Calculations with CHGNet 0.3.0 in the chgnet package are used to answer one question: at which biaxial strain in the (0001) plane does VMoN2 (P-3m1) reach a volume per atom of 9.29 Å³, within 0.03 Å³? The available settings are limited to -3, -1.5, 0, +1.5 and +3 %. Other settings cannot be computed.

We start at 0 %. The result is 9.39 Å³.

Here the result is too high. Since stretching a crystal usually gives it more volume, we can tell where to look rather than guess. The next run uses -1.5 %, and it yields 9.29 Å³.

We are now within the tolerance, and the search is complete.